Density of Ta2W2Se5S3 (P3m1) as a function of share of Se replaced by Te

To find the share of Se replaced by Te that gives Ta2W2Se5S3 (P3m1) a density of 8.12 g/cm³ (within 0.02 g/cm³), we ran a series of rVV10 calculations in the unnamed plane-wave code. For this question, the choice is limited to 0, 20, 60, 80 and 100 %, since those are the only settings at which runs are possible.

Run 1 is at 0 % and yields 8.02 g/cm³. We began at the edge of the range of settings, and the value fell short. The search can only continue on the remaining side, and the next candidate is 20 %, giving 8.11 g/cm³. This falls inside the tolerance, so no further runs are needed. In total the search took two runs.